## A target band gap among crystals that contain aluminium

We now seek, among 13 crystals that contain aluminium, a crystal with a band gap of 0.550 eV, allowing 0.100 eV. The band gap is obtained with LDA in CP2K for one candidate after another. The geometry of each crystal comes from an earlier relaxation with r2SCAN, which is a different method from the one used here.

The mean atomic mass is already known for all candidates. It is listed in the following table.

\begin{tabular}{lr}
\hline
candidate & mean atomic mass (u) \\
\hline
Ti3AlN2 (P6\_3/mmc) & 33 \\
ZrAl2PbO6 (R32) & 45 \\
Al3In3Sb4N2 (P3m1) & 78 \\
Cr2AlC (P6\_3/mmc) & 36 \\
Al4Ga3InN8 (Cm) & 34 \\
ScAl2B5As8 (Cm) & 47 \\
Ti2AlCu (Pmmm) & 47 \\
Mg3ScAl3In2O12 (Cm) & 30 \\
AlBSbN (R3m) & 43 \\
Sc2AlBiO6 (P-6m2) & 42 \\
Al4GaB3As8 (Cm) & 51 \\
AlGa2Cd3Bi3Te3 (Cm) & 126 \\
GaAl3N4 (Pm) & 26 \\
\hline
\end{tabular}

Within crystals that contain aluminium, earlier results show a higher mean atomic mass mostly paired with a smaller band gap, and this is what guides the choice here.

For GaAl3N4, the first candidate, the calculation gives a band gap of 3.627 eV.

Too high. Following the rule of thumb, we choose Al3In3Sb4N2, whose mean atomic mass of 78 u is higher, and find 0.000 eV.

The result lies below the target. We therefore turn to a crystal with a lower mean atomic mass, namely Al4GaB3As8 (51 u), and obtain 0.532 eV.

The result meets the target of 0.550 eV within the tolerance, and this crystal is the one sought.